In this example, the biaxial strain in the (001) plane is sought at which the minimum direct gap of Ba2TiPbO6 (Amm2) reaches 1.276 eV, within 0.020 eV. The question is answered by calculations with r2SCAN in VASP. Calculations can be run only at the following settings: -0.75, 0, +0.75 and +1.5 %.

At 0 %, the first run gives 1.511 eV. Here the result lies too high. To find out which way to go, a second run is needed, and it is made at -0.75 %. A value of 1.644 eV is obtained.

By a linear estimate through the last two points, about +1.33 % would be needed. The run is therefore made at +1.5 %, the nearest available setting, and gives 1.267 eV. The target is therefore met within the tolerance, and the search ends here after three runs.